# Screening crystals with the half-Heusler structure by band gap

We look for a band gap of 2.67 eV, within 0.10 eV, among 8 crystals with the half-Heusler structure, calculating one candidate at a time with G0W0@LDA in ABINIT. All structures had first been relaxed with a separate method, r2SCAN. This table lists the known mean atomic mass of each candidate.

| candidate | mean atomic mass (u) |
|---|---|
| KNaSe | 47.0 |
| CsNaSe | 78.3 |
| RbNaSe | 62.5 |
| NbFeBi | 119.2 |
| TaFeSb | 119.5 |
| NbFeSb | 90.2 |
| ZrTeO | 78.3 |
| ZrSO | 46.4 |

In earlier results for crystals with the half-Heusler structure, the band gap mostly falls as the mean atomic mass rises, so a higher mean atomic mass points to a smaller band gap. This guides our choice.

The calculation for KNaSe, the first candidate, gives 3.37 eV. This lies above the target. A crystal with a higher mean atomic mass comes next, namely RbNaSe (62.5 u), and the result is 3.08 eV. The last two results give a linear estimate of about 84.4 u for the mean atomic mass. Of the remaining crystals, NbFeSb, at 90.2 u, is nearest, and it gives 0.30 eV. Since the value is too low, the next candidate has a lower mean atomic mass: CsNaSe with 78.3 u, giving 2.62 eV. This is the crystal we were looking for.